The aim is the biaxial strain in the (100) plane at which Zr5CN4 (C2/m) has a volume per atom of 12.18 Å³, to within 0.02 Å³. Calculations use PBEsol in VASP. Only the settings 0, +1, +2 and +3 % are available for calculation, and no values in between can be run.

At 0 %, the first calculation gives 12.01 Å³. It is known that stretching a crystal usually gives it more volume. Because the current value is too low, the next run used +1 % and obtained 12.17 Å³. This is within the tolerance. The search is complete after two runs.